**Finding a target mean nearest-neighbour distance among crystals that contain arsenic**

I looked for a crystal with a mean nearest-neighbour distance of 2.35 Å, within 0.03 Å, among 15 crystals that contain arsenic, working through them one at a time with PBEsol in VASP. The mean atomic mass was known beforehand for all candidates, and I have listed it in the table below.

| candidate | structure | mean atomic mass (u) |
|---|---|---|
| SrZrAs2 | R-3m | 82.2 |
| AlGa2As2N | P3m1 | 55.0 |
| LaNi2As2 | I4/mmm | 81.2 |
| GaIn4Sb3AsP | Cm | 100.0 |
| Hf3AsPS3 | P-6 | 92.2 |
| ScGaAsN | P3m1 | 50.9 |
| Al2In4SbAs5 | Cm | 84.1 |
| Nb4As3P | C2 | 78.4 |
| B3As2N | Imm2 | 32.7 |
| Zn4Ge2SnPbAs8 | C2 | 83.3 |
| Fe2As | P4/nmm | 62.2 |
| Lu2VAsS8 | I-4m2 | 61.0 |
| Li8Ga2Au4AsP | Pm | 68.0 |
| K4AgAuAs2 | C2/m | 76.4 |
| In3TlAs4 | P3m1 | 106.1 |

Earlier results for crystals that contain arsenic show that those with a higher mean atomic mass mostly have a larger mean nearest-neighbour distance, and I used this to guide the choice.

To begin with I took AlGa2As2N, which gave 2.20 Å. Since the result was below the target, I moved to Fe2As, with a higher mean atomic mass of 62.2 u, and got 2.36 Å. That makes this crystal the one being looked for, and the search stops here.